**Search over strain along [110] under uniaxial stress for a wanted density of Ta2RuW (P4/mmm)**

The strain along [110] under uniaxial stress at which the density of Ta2RuW (P4/mmm) reaches 16.14 g/cm³, within 0.02 g/cm³, was determined by calculations with PET-OMat-S in UPET 0.3.1. The answer has to be looked for among -3, -1.5, 0, +1.5 and +3 %, since runs are possible at these settings only.

A value of 16.25 g/cm³ was obtained from the first run, at 0 %.

Because the result so far was too high and stretching a crystal usually lowers its density, +1.5 % was chosen next. It gave 16.15 g/cm³. This lies within the tolerance, and the search was stopped after two runs.